Goal: an effective hole mass of 1.338 mₑ (within 0.010 mₑ) for InTlB2O6 (R-3), to be reached by adjusting the biaxial strain in the (11-20) plane. All runs used r2SCAN in VASP 6.6.1. Runs were possible only at -3, -2, -1 and 0 %.

First run at 0 %: 1.486 mₑ. The first run had used a setting at one end of the range, and its result was too high. Only settings on one side were left, so -1 % came next. It gave 1.405 mₑ.

From a straight line through the last two points, the target lay at about -1.8 %. At -2 %, the nearest available setting, the result was 1.336 mₑ. That met the target within the tolerance. The search was closed after three runs.